Using VASP with r2SCAN, we search for the share of Pt replaced by Cu at which CoPtO2 (R-3m) has a mean nearest-neighbour distance of 1.9169 Å, to within 0.0030 Å. Runs can be done at 0, 25, 50, 75 and 100 %, but not at any setting in between or beyond.

The first run, at 75 %, gives 1.8856 Å.

Since the result is too low and the direction is not yet known, we make a second run at 25 %. The result is 1.9161 Å. This lies within the tolerance, and we stop here after two runs.